Finding the biaxial strain in the (0001) plane that gives NbWS4 (P-6m2) the wanted volume per atom

The question is simple to state: what biaxial strain in the (0001) plane gives NbWS4 (P-6m2) a volume per atom of 17.48 Å³, to within 0.05 Å³? Calculations with vdW-DF-C09 in SIESTA 5.4.2 provide the answer. I can only run the calculation at the following settings: -1.6, -0.8, 0, +0.8 and +1.6 %.

I begin at 0 %, which gives 17.99 Å³.
My result is too high at this point. Since stretching a crystal usually gives it more volume, the next setting should be -0.8 %. It gives 17.74 Å³.
From the last two runs, a straight line suggests about -1.63 %. I take -1.6 %, the nearest available setting, which gives 17.50 Å³.
The result is close enough to the target, so I end the search after three runs.